The task is to find the biaxial strain in the (0001) plane at which the volume per atom of AlBiO3 (R3m) reaches 11.822 Å³, within 0.020 Å³. We answer this with PET-OMat-S calculations in UPET. Only the settings 0, +0.5, +1 and +1.5 % can be used for runs.

A first run at 0 % yields 11.501 Å³. So far the result is too low, and stretching a crystal usually gives it more volume. The search therefore moves to +0.5 %, on the side that corrects this, and obtains 11.605 Å³. Fitting a straight line to the last two runs places the target at about +1.54 %. We take +1.5 %, the nearest available setting, which yields 11.815 Å³. With that, the target is reached within the tolerance and the workflow stops.

The runs from this workflow are gathered in the table below, in the order of execution.

```
strain (%)  volume per atom (Å³)
0                         11.501
0.5                       11.605
1.5                       11.815
```